Tuning the minimum direct gap of InSe (R3m) by pressure

Target: a minimum direct gap of 0.466 eV for InSe (R3m), within 0.010 eV. I vary the pressure and calculate with PBE+D3(BJ), using VASP. I can only run the calculation at 0, 1.5, 3 and 4.5 GPa.

First run, at 0 GPa: 0.286 eV. I started at one end of the available settings and the value was too low. Every remaining setting lies on one side. With 1.5 GPa the value is 0.353 eV.

The last two points, joined by a straight line, put the target near 4.0 GPa. Closest available: 4.5 GPa. It gives 0.582 eV. A straight line through the last two runs reaches the target at about 3.0 GPa. The nearest setting available is 3 GPa, which gives 0.463 eV. That meets the target of 0.466 eV, and I end the search.